**Finding a set minimum direct gap among crystals of space group R3m that contain phosphorus**

Which of 11 crystals of space group R3m that contain phosphorus has a minimum direct gap of 0.645 eV, within 0.100 eV? Runs with r2SCAN in VASP 6.6.1 test one candidate at a time. Before these calculations, the structures had been relaxed with rev-vdW-DF2.

Known mean atomic mass of the candidates:

```
candidate  mean atomic mass (u)
GePbAsP                    96.4
NbPb3PO8                   67.2
GePbP2                     85.4
NaPO3                      20.4
TaPb3PO8                   74.0
AgPO3                      37.4
SnPbAsP                   108.0
InPO3                      38.8
SiPbP2                     74.3
Pb3AsPO8                   65.8
VPb3PO8                    64.0
```

Guide for the search: in earlier results for crystals of space group R3m that contain phosphorus, the minimum direct gap is mostly smaller where the mean atomic mass is higher.

First candidate: NbPb3PO8. Its minimum direct gap comes out at 3.340 eV. The last result is too high, so the search moves to a higher mean atomic mass. SnPbAsP (108.0 u) gives 0.531 eV. A straight line through the last two results puts the target at a mean atomic mass of about 106.3 u. Closest among those left is GePbAsP (96.4 u), which gives 0.663 eV. It matches 0.645 eV within the tolerance. The search ends with this crystal.